Tuning the density of Ti (hcp) by biaxial strain in the (0001) plane

To pin down the biaxial strain in the (0001) plane at which Ti (hcp) had a density of 4.508 g/cm³, within 0.007 g/cm³, a series of PET-MAD-S 1.6 runs was made in UPET. Only a fixed set of settings was available for the simulations: 0, +0.8, +1.6 and +2.4 %.

A first calculation at +1.6 % yielded 4.458 g/cm³. The value so far was too low. Since stretching a crystal usually lowers its density, the next run used +0.8 %, which gave 4.506 g/cm³. That settled it. The result lay within the tolerance, and two runs had been enough.